Finding the biaxial strain in the (001) plane that gives Ca2ZrSnS6 (P2_1/c) a chosen band gap

For Ca2ZrSnS6 (P2_1/c), the band gap should reach 0.76 eV, within 0.01 eV. The task is to find the biaxial strain in the (001) plane at which this happens. Each run is a PBEsol calculation in CP2K. The structures used here come from an earlier relaxation with r2SCAN. The set of possible settings is -0.8, 0, +0.8 and +1.6 %, and no others can be run.

The search begins at 0 %. Here the result is 0.69 eV.

So far the value is too low. A single run cannot show the direction. The next run is at −0.8 %. It gives 0.76 eV. The result matches 0.76 eV within the tolerance. So the search stops after two runs.